The aim is to identify, among 10 crystals of three elements, a crystal whose effective electron mass is 0.310 mₑ within 0.020 mₑ. Candidates are calculated sequentially with TASK, using GPAW. The crystal structures had been relaxed beforehand with r2SCAN.

The band gap of each candidate is known from earlier calculations and is listed below.

| candidate | structure | band gap (eV) |
|---|---|---|
| Zr3HfO8 | P-42m | 5.325 |
| HfZnN2 | R-3m | 2.368 |
| Be4Te3Se | P-4m2 | 3.065 |
| In2BN3 | P6_3mc | 1.067 |
| SrAl2Bi2 | P6_3/mmc | 0.490 |
| GaAl3N4 | P-4m2 | 4.535 |
| Ba3MgO4 | Pm-3m | 2.783 |
| AlAuSe2 | I-42d | 1.306 |
| AgSbO3 | R-3 | 1.408 |
| CaHgF4 | P4/mmm | 4.283 |

Earlier results show that for crystals of three elements the effective electron mass is mostly larger when the band gap is larger. The choice of candidates follows this trend. The first calculation, for Zr3HfO8, gives 0.913 mₑ. With the value too high, the next choice is AgSbO3, whose band gap of 1.408 eV is smaller. The calculation gives 0.301 mₑ. This meets the target within the tolerance, and the crystal sought is thus identified.